The task is to find, among 11 crystals that contain oxygen, one whose band gap is 4.52 eV to within 0.20 eV. Each candidate is calculated separately with PW91 in VASP. All crystal structures had first been relaxed with PBEsol, and the calculations start from these. The following table gives the known mean atomic mass for each candidate.

| candidate | mean atomic mass (u) |
|---|---|
| ZrHf3O8 (Amm2) | 62.89 |
| Ba2RuPbO6 (P4/mmm) | 67.89 |
| AlAgO2 (P6_3/mmc) | 41.71 |
| Sr2ZrHfO6 (P4/mmm) | 54.09 |
| CaSO4 (Pmn2_1) | 22.69 |
| CaTa3Pb2O9 (P4/mmm) | 76.09 |
| Si2GeO6 (C222) | 24.98 |
| HfTiV2O8 (C222) | 38.02 |
| Li8HfO6 (R-3) | 22.00 |
| PbSO4 (Pmn2_1) | 50.54 |
| CrRh2O4 (spinel) | 45.97 |

In crystals that contain oxygen, as earlier results show, the band gap is mostly smaller where the mean atomic mass is higher. This points to which candidate to take.

First, PbSO4 is calculated. The result is 4.16 eV.

Since the value is too low, we choose CrRh2O4, whose mean atomic mass is lower, at 45.97 u. Its result is 0.00 eV.

For CrRh2O4, the value went the wrong way, contrary to the rule of thumb. The mean atomic mass clearly does not decide everything, and we go on. To bring the value up, we pick a crystal whose mean atomic mass is lower: Li8HfO6, at 22.00 u. The result is 5.49 eV.

A linear estimate based on the last two results points to a mean atomic mass of about 26.24 u. We take Si2GeO6, whose mean atomic mass of 24.98 u is closest among those left, and get 4.68 eV.

Since this result lies within the tolerance, this crystal is the one sought.